The aim is to find the biaxial strain in the (111) plane at which the Fermi velocity of MnTe (zinc blende) reaches 1.711 ×10⁵ m/s, within 0.010 ×10⁵ m/s. This is determined by calculations with PBEsol in CP2K 2026.2. No settings other than -1.5, -0.75, 0, +0.75 and +1.5 % are accessible to calculation.

A first calculation at 0 % gives a value of 1.597 ×10⁵ m/s. The value lies below the target. To establish the direction, a second run is made at +0.75 %, with the result 1.513 ×10⁵ m/s.

A straight line through the last two runs reaches the target at about -1.02 %. The nearest available setting, -0.75 %, gives 1.653 ×10⁵ m/s. The straight line through the two most recent points crosses the target at about -1.37 %. A run at -1.5 %, the nearest available setting, gives 1.713 ×10⁵ m/s. This result lies within the tolerance, and the search ended.